Finding the pressure that gives SiS2 (I-42d) its target minimum direct gap

This memo tracks a search: for SiS2 (I-42d), what pressure brings the minimum direct gap to 4.39 eV within 0.05 eV? Each run uses HSE06 in the unnamed code. Keep in mind that the calculations can only be done at 0, 1.5, 3 and 6 GPa.

First up is 6 GPa, giving 3.42 eV. The starting run used an end-of-range setting, and the result undershot. Only one side is left to try, so 3 GPa comes next, with a result of 3.87 eV. A linear estimate from the last two points puts the target near -0.5 GPa, so we run the closest setting, 0 GPa, and get 4.41 eV. That result is within the tolerance, which wraps up the search after three runs.

For reference, here are all the runs described above, in the order they were made:

\begin{tabular}{lr}
\hline
pressure (GPa) & minimum direct gap (eV) \\
\hline
6 & 3.42 \\
3 & 3.87 \\
0 & 4.41 \\
\hline
\end{tabular}